In this exercise, we look for the share of Se replaced by S at which MgSe (zinc blende) has a density of 3.25 g/cm³, to within 0.06 g/cm³. The calculations use r2SCAN in VASP 6.6.1. In this exercise, calculations are limited to 0, 25, 50 and 100 %.

The calculation at 100 % comes out at 2.07 g/cm³. Our first run sat at the end of the range of settings, and its value came out too low. Only settings on one side remain, so we try 25 % next, which gives 3.01 g/cm³. From a straight line through the last two points, the target should lie near 6 %. The closest setting we can use is 0 %, and there the result is 3.28 g/cm³. This is within the tolerance, so the search ends here.